The question is which biaxial strain in the (010) plane gives AlIn2As3 (Cc) a band gap of 0.393 eV, to within 0.001 eV. I answered it with PBEsol calculations in GPAW. Runs are only available at -2, -1, 0 and +1 %.

At 0 % the result is 0.366 eV. That falls short, and the direction isn't clear from one run. At -1 % I get 0.393 eV. Close enough to 0.393 eV, so that ends the search after two runs.